This entry searches 8 crystals that contain indium for one with a minimum direct gap of 1.90 eV, allowing 0.10 eV. I calculate candidates in turn with RPBE, using Elk 10.4.9. These calculations start from structures relaxed earlier with PBEsol.

Each candidate's mean atomic mass is already available and appears in the table below.

\begin{tabular}{lrr}
\hline
candidate & structure & mean atomic mass (u) \\
\hline
Ga3InP4 & P-43m & 56.0 \\
Sc6InN7 & R-3m & 34.5 \\
InP & wurtzite & 72.9 \\
InP & zinc blende & 72.9 \\
InB3N4 & P-43m & 25.4 \\
YSc2InN4 & P2/m & 43.7 \\
InF3 & P-3m1 & 43.0 \\
Al3InP4 & P-43m & 40.0 \\
\hline
\end{tabular}

For crystals that contain indium, those whose mean atomic mass is higher have mostly had a minimum direct gap that is smaller, according to earlier results. That guides which candidate comes next.

I start with InP (wurtzite), which gives 0.86 eV. Below target. The next choice is Ga3InP4, with a lower mean atomic mass of 56.0 u, giving 1.36 eV. A linear estimate from the last two results gives a mean atomic mass of about 37.7 u. The closest remaining candidate is Al3InP4 (40.0 u). Its result is 1.83 eV. With this, the crystal that meets the target of 1.90 eV is found, and the search ends.